Goal: find which of 17 crystals that contain iridium has a maximum zone-centre phonon frequency without LO shift of 691.59 cm⁻¹, within 20.00 cm⁻¹. We calculate the maximum zone-centre phonon frequency without LO shift one candidate at a time with SevenNet-0 in SevenNet.

The table lists the volume per atom of every candidate, taken from earlier calculations.

| candidate | structure | volume per atom (Å³) |
|---|---|---|
| Ir4Si3Ge | Pmc2_1 | 14.93 |
| Sr4IrSbO8 | C2/m | 15.03 |
| NiCu2Ir | Cm | 12.36 |
| IrMoO5 | Amm2 | 13.74 |
| Sr2ZrIrO6 | P4/mmm | 13.82 |
| TiAlCoIr | P4mm | 13.42 |
| TiIrRu2O8 | P2/m | 10.85 |
| Ta2IrRuO8 | Cmmm | 11.48 |
| IrRuO4 | Cmmm | 10.90 |
| Ni3IrSi2 | P-3m1 | 11.71 |
| CoNiIrSi6 | P3m1 | 13.96 |
| IrRuSiGe | Pmn2_1 | 14.68 |
| Cd8Ni3Ir3 | C2/m | 17.73 |
| Ti4CrFe2Ir | R3m | 13.71 |
| Nb2IrRuO8 | Cmmm | 11.61 |
| Al8NiCuIr2 | C222 | 15.37 |
| KInIr | half-Heusler | 26.47 |

The choice follows a trend from earlier results: in crystals that contain iridium, the volume per atom and maximum zone-centre phonon frequency without LO shift mostly move in opposite directions, so a larger volume per atom points to a lower maximum zone-centre phonon frequency without LO shift.

Starting candidate Ni3IrSi2. Result: 373.09 cm⁻¹.

That is too low, so we move to a crystal with a smaller volume per atom: TiIrRu2O8, at 10.85 Å³. It gives 711.51 cm⁻¹.

The result meets the target of 691.59 cm⁻¹, so this crystal is the answer.